The aim is to find, among 8 crystals of space group P-6m2 that contain nitrogen, one with a volume per atom of 9.9 Å³, to within 0.1 Å³. Candidates are calculated one after another with AM05, using Quantum ESPRESSO. Below, the candidates are listed with their known mean atomic masses.

```
candidate  mean atomic mass (u)
Nb3VN4                    48.21
NbVN2                     42.97
NbRuN2                    55.50
TaNb3N4                   64.46
Nb3MoN4                   53.84
HfMoN2                    75.61
TiNbN2                    42.20
TaNbN2                    75.47
```

To choose among the candidates, we use what earlier results show for crystals of space group P-6m2 that contain nitrogen: a higher mean atomic mass mostly comes with a larger volume per atom.

The search begins with TaNb3N4, whose volume per atom is 10.4 Å³. Above the target. Next is Nb3VN4, with a mean atomic mass of 48.21 u, which is lower. The calculation gives 9.9 Å³. The result is within the tolerance. This is the crystal we were searching for.